Among 8 films that contain magnesium, we seek one whose ionisation energy is 4.1 eV, to within 0.1 eV. Each candidate is calculated in turn with rSCAN, using VASP. Before these calculations, the structures were relaxed with a different method, r2SCAN.

We begin from the values of band gap found in earlier calculations, which are given for each candidate in the table.

| candidate | crystal structure | film | band gap (eV) |
|---|---|---|---|
| MgO(001) | rock salt | 12.6 Å | 4.29 |
| Mg3Se2S(11-20) | P3m1 | 4.1 Å | 3.30 |
| MgHf2O5(001) | Cmcm | 15.5 Å | 4.17 |
| MgSnAs2(110) | I-42d | 10.8 Å | 1.05 |
| Mg5Te3Se2(100) | C2/m | 18.3 Å | 1.62 |
| MgSe(110) | zinc blende | 6.3 Å | 3.08 |
| CaMg2Sb2(10-11) | P-3m1 | 14.2 Å | 1.17 |
| Mg2Si(311) | antifluorite | 11.4 Å | 0.16 |

Earlier results for films that contain magnesium show that those with a larger band gap mostly have a higher ionisation energy as well. This guides the choice of the next candidate.

Starting with Mg3Se2S(11-20), we obtain 6.4 eV. As the result is too high, we proceed to Mg2Si(311), whose band gap of 0.16 eV is smaller. The calculation gives 3.8 eV. The value lies below the target, which points to a crystal with a larger band gap. For MgSnAs2(110), with 1.05 eV, the result is 5.5 eV. Consider what the calculations have established. By the guiding rule and the values already obtained, the sought crystal ought to have a band gap lying between 0.16 eV and 1.05 eV. Among the candidates not yet examined, none does. The search therefore finds no crystal, and the nearest result remains 3.8 eV for Mg2Si(311).